Calculations with PBEsol in Quantum ESPRESSO determine at which strain along [001] under uniaxial stress the volume per atom of Ba2LaCu3O7 (Pmmm) reaches 13.600 Å³ within 0.010 Å³. Computations were restricted to 0, +1, +2 and +3 %.

The first run, at 0 %, gives 13.538 Å³. The value so far is too low. Since stretching a crystal usually gives it more volume, the next setting is +2 %, which gives 13.688 Å³. A straight line through the last two runs reaches the target at about +0.8 %. The nearest available setting, +1 %, gives 13.607 Å³. This is within tolerance of the target, and the search ends.